## Finding a crystal with a wanted volume per atom among crystals of three elements

The aim is to find, among 14 crystals of three elements, one with a volume per atom of 24.8 Å³ (tolerance 0.7 Å³). Each candidate is calculated in turn with PBE in VASP. Candidates and their mean atomic mass, known beforehand:

```
candidate          mean atomic mass (u)
MgSnN (P1)                        52.34
CaZn2Sb2 (P-3m1)                  82.87
CdSnAs2 (I-42d)                   95.24
Mg2BeS3 (I4mm)                    25.63
HfTl2F6 (Fm-3m)                   77.92
ZnBe4Se (Cmmm)                    30.07
Ge2Sb2Te (P4/mbm)                103.28
Al3Co2Ni (P-3m1)                  42.92
GaInO2 (P4/mmm)                   54.14
K3HF4 (Pmmm)                      24.29
Ga3SbAs2 (P3m1)                   80.13
Cd3TeO2 (P6/mmm)                  82.80
NaTmI4 (P4/mmm)                  116.59
ZnWO4 (P2/c)                      52.20
```

The choice is guided by earlier results for crystals of three elements: where the mean atomic mass is higher, the volume per atom is mostly larger.

We start with Cd3TeO2, which gives 18.4 Å³. Too low. Next is Ge2Sb2Te, with the higher mean atomic mass of 103.28 u, giving 24.6 Å³. The result is within tolerance, so this is the crystal sought, and the search ends after two runs.